We're looking among 8 crystals of space group P-42m for one with a heat capacity at 300 K of 23.31 J/(K·mol of atoms), to within 0.20 J/(K·mol of atoms). We work through them one by one, using PET-OMAD-S in UPET 0.3.1. We already have the mean atomic mass for every candidate, listed below.

| candidate | mean atomic mass (u) |
|---|---|
| AlGa2InP4 | 50.6 |
| Al2GaInN4 | 36.8 |
| AlGaIn2Sb4 | 101.7 |
| AlGaIn2N4 | 47.8 |
| Al4SbAs2P | 51.3 |
| Al2GaInP4 | 45.3 |
| Li2HgI4 | 103.2 |
| Cu2HgI4 | 119.3 |

In crystals of space group P-42m, the trend from earlier results is that the heat capacity at 300 K is mostly higher where the mean atomic mass is higher. We'll let that guide the choice.

Starting with Li2HgI4, the result is 24.97 J/(K·mol of atoms). Since the result is above the target, we pick Al4SbAs2P with its lower mean atomic mass of 51.3 u. That gives 22.05 J/(K·mol of atoms). This is too low. A crystal with a higher mean atomic mass is next. This is AlGaIn2Sb4, with a mean atomic mass of 101.7 u. It gives 23.79 J/(K·mol of atoms). So here's where we ended up after three runs. Going by the results and the rule we searched with, the crystal we want should have a mean atomic mass between 51.3 u and 101.7 u. None of the candidates we haven't tried falls in that window, though. The closest we got was AlGaIn2Sb4, at 23.79 J/(K·mol of atoms).